Target: a uniaxial stress of -1.3 GPa for FeNiPdPt (Pmmm), with a tolerance of 0.3 GPa. The setting to vary is the strain along [001] under uniaxial stress, and the calculations use PET-OMat-S in UPET 0.3.1. Only the settings -2, -1, +1 and +2 % are available, so the search is limited to these values.

At +1 %, the first result is 1.6 GPa. So far the result is too high. We know that more stretching needs more tensile stress, so the next run uses -2 %. It gives -3.0 GPa. A linear estimate based on the last two runs gives -0.9 %. Next is -1 %, the closest available setting, with a result of -1.5 GPa. This is within the tolerance, so the search ends here.